Selecting from crystals of space group I-4m2 by bulk modulus

The task is to find, among 13 crystals of space group I-4m2, a crystal with a bulk modulus of 204 GPa, within 5 GPa. Each candidate is calculated in turn with MACE-MPA-0 in MACE. For each candidate, the formation energy is known from earlier calculations and appears below.

| candidate | formation energy (eV/atom) |
|---|---|
| Sc5Al2N7 | -1.54 |
| ScTaSi2O8 | -3.10 |
| Cu3Pd3Sb2 | -0.22 |
| Zr2TiSiO8 | -3.27 |
| AlIn2AsP2 | -0.34 |
| YNbSiGeO8 | -2.72 |
| CrMoB2 | -0.48 |
| LaTaGe2O8 | -2.46 |
| NbGaO4 | -2.38 |
| BaNiCuP2 | -0.65 |
| B8Sb4As3P | 0.21 |
| CeGd2O3 | -2.81 |
| Si4Pb | 0.24 |

For crystals of space group I-4m2, earlier results suggest a simple guide: a higher formation energy usually comes with a lower bulk modulus. We start with Sc5Al2N7, whose bulk modulus comes out as 153 GPa. The value falls short, so we look for a lower formation energy. LaTaGe2O8 has -2.46 eV/atom and gives 170 GPa. Too low. We move to ScTaSi2O8, whose formation energy is lower at -3.10 eV/atom, and get 206 GPa. This is close enough, so the search ends with this crystal after three runs.